We want to find the strain along [100] under uniaxial stress at which the mean nearest-neighbour distance of SiGeSn (Imm2) comes to 2.5168 Å, to within 0.0006 Å, and use GFN1-xTB calculations in tblite for this purpose. Runs exist for 0, +1, +2 and +3 % and for no other settings, so the question has to be answered on this grid.

Our first run is at 0 %. It gives 2.5088 Å.

Our current result is too low. We know from physics that stretching a crystal usually moves its atoms apart. This points to +1 % as the next setting, and the calculation gives 2.5127 Å.

From a straight line through the two latest points, the target should lie near +2.1 %. The closest setting available, +2 %, yields 2.5165 Å.

With this value inside the tolerance, the search is complete after three runs.

All of the runs discussed so far are collected in the following table in the order they were carried out.

| strain (%) | mean nearest-neighbour distance (Å) |
|---|---|
| 0 | 2.5088 |
| 1 | 2.5127 |
| 2 | 2.5165 |